### Finding the thickness of a film with (10-10) faces at which ScInS3 (P6_3/mmc) reaches a chosen electron affinity

For ScInS3 (P6_3/mmc), the question is what thickness of a film with (10-10) faces gives an electron affinity of 5.01 eV, within 0.04 eV. Runs at different settings were calculated in VASP 6.6.1 with PBE. It should be kept in mind that runs are possible only at 3.6, 7.2, 10.8 and 14.4 Å.

The value at 3.6 Å, the first setting tried, is 5.50 eV. Since the first result was too high and it came from the setting at the very end of the range, the search had to move in the only direction left. This led to 7.2 Å, which gave 5.03 eV. This meets the target of 5.01 eV within the tolerance, and the search ends.